This entry seeks the pressure at which ZnSnO2 (P4mm) has an effective electron mass of 0.421 mₑ. A deviation of 0.005 mₑ is accepted. The runs use optB88-vdW+U in VASP. The structures used here come from an earlier relaxation with r2SCAN+rVV10. The permitted settings are 0, 1.5, 3, 4.5 and 6 GPa. Runs at other settings are not possible.

Run one is at 0 GPa. It gives 0.509 mₑ. The first setting tried was the outermost one available. The value it produced was too high. Only one direction is left open. The next run uses 1.5 GPa and returns 0.467 mₑ. A straight line through the last two runs reaches the target at about 3.1 GPa. The nearest available setting is 3 GPa. It gives 0.439 mₑ. The last two runs define a straight line. It meets the target at about 4.0 GPa. At 4.5 GPa, the nearest setting, the value is 0.419 mₑ. The result matches the target of 0.421 mₑ within the tolerance. The search stops after four runs.

The table below lists all runs in the order in which they were made.

```
pressure (GPa)  electron mass (mₑ)
0                            0.509
1.5                          0.467
3                            0.439
4.5                          0.419
```